The pressure is sought at which the mean nearest-neighbour distance of GeSnO2 (P4/nmm) comes to 2.1080 Å (tolerance 0.0020 Å). Method: rev-vdW-DF2 in VASP 6.6.1. The search is restricted to the settings 0, 2, 4 and 8 GPa.

The first run, at 0 GPa, gives 2.1431 Å. Value too high. Since pressure usually brings the atoms closer together, next: 4 GPa, giving 2.1227 Å. Drawing a straight line through the last two results gives roughly 6.9 GPa. The closest setting, 8 GPa, yields 2.1068 Å. The result is close enough to 2.1080 Å, so the search is complete after three runs.